Finding the share of Sn replaced by Hf that gives SnO2 (Pbcn) a chosen lattice parameter c

In this part I wanted to find out at which share of Sn replaced by Hf the lattice parameter c of SnO2 (Pbcn) reaches 5.198 Å, within 0.002 Å. To answer this I ran calculations with PBEsol in the unnamed code. Runs were possible only at 0, 25, 50 and 75 %, so I had to choose from these values.

At 50 %, where I began, the value came out as 5.210 Å.

The value was above the target, but with only one run I did not know in which direction to change the setting. I therefore tried 0 % next and got 5.248 Å.

From a linear estimate based on the last two runs, the target should be at about 66 %. I ran the closest available setting, 75 %, and got 5.198 Å.

That is close enough to the target of 5.198 Å, and the search ended after three runs.

Here are all the runs described above, in the order in which I carried them out.

| share replaced (%) | c (Å) |
|---|---|
| 50 | 5.210 |
| 0 | 5.248 |
| 75 | 5.198 |